For 13 crystals that contain zirconium, the Young's modulus is computed candidate by candidate with MACE-MPA-0 in MACE until one reaches 201.21 GPa within 10.00 GPa.

For each candidate, the volume per atom is available from earlier calculations and is given in the table below.

| candidate | structure | volume per atom (Å³) |
|---|---|---|
| ZrTi2Si3O12 | P1 | 16.753 |
| ZrGaCo2 | Heusler | 13.861 |
| CaZrB4C4 | P4/m | 9.582 |
| Y2ZrO5 | Pnma | 14.812 |
| Zr2TiMoSi4 | Pm | 16.058 |
| ZrTi5O6 | P-62m | 10.623 |
| Zr3Ta5C8 | R-3m | 11.787 |
| ZrTi3Si3Ge | Pm | 15.859 |
| ZrHf4Ti3O4 | Cm | 14.352 |
| ZrTaSiGe | Pmmm | 17.512 |
| Zr2Hf3CN4 | R3m | 12.018 |
| ZrTaNb4N6 | P3m1 | 11.127 |
| Zr2HfCN2 | I4mm | 12.234 |

For crystals that contain zirconium, a lower Young's modulus is mostly found together with a larger volume per atom, according to earlier results. Candidates are chosen accordingly.

The first candidate, ZrTaSiGe, gives a Young's modulus of 148.77 GPa. The result is too low. Next is a crystal with a smaller volume per atom: ZrTi2Si3O12, with 16.753 Å³. It gives 27.52 GPa. The rule of thumb fails for ZrTi2Si3O12, showing that volume per atom is an incomplete guide. Further candidates are evaluated. To bring the value up, the next candidate has a smaller volume per atom: ZrGaCo2 (13.861 Å³). The result is 198.24 GPa. As this result lies within tolerance of the target value, this crystal is the one sought.